**The maximum zone-centre phonon frequency without LO shift of crystals that contain bismuth and the search for a set value**

Goal: a maximum zone-centre phonon frequency without LO shift of 164.1 cm⁻¹, within 10.0 cm⁻¹. Candidates: 9 crystals that contain bismuth. Method: PET-OMat-S in UPET, one candidate per run.

We already have the mean atomic mass for all candidates. They are listed here.

```
candidate      structure  mean atomic mass (u)
Li3Bi              Fm-3m                  57.4
Bi2SeO2           I4/mmm                 105.8
CdNiBi8             C222                 184.3
K2Mg2BiSb           P4mm                  76.3
Mg2BiSbN4          I-4m2                  54.4
Hg3Bi2             P-3m1                 203.9
MgPbBi2           P4/mmm                 162.4
Cr2BiPO6              R3                  44.0
Ba3Mg2Hf3Bi10       Amm2                 171.4
```

Earlier results for crystals that contain bismuth give a useful rule. A higher mean atomic mass mostly comes with a lower maximum zone-centre phonon frequency without LO shift. So the mean atomic mass guides the choice. First candidate: Cr2BiPO6. Result: 796.2 cm⁻¹. This is too high. So the next crystal should have a higher mean atomic mass. We take CdNiBi8, with mean atomic mass 184.3 u. It gives 136.3 cm⁻¹. A straight line through the last two results puts the target at a mean atomic mass of about 178.4 u. Of the remaining candidates, Ba3Mg2Hf3Bi10 comes nearest (171.4 u). It gives 197.4 cm⁻¹. Result: no match. By the search rule and the data so far, the mean atomic mass should lie between 171.4 u and 184.3 u. The remaining candidates all fall outside this range. Closest result: CdNiBi8, with 136.3 cm⁻¹.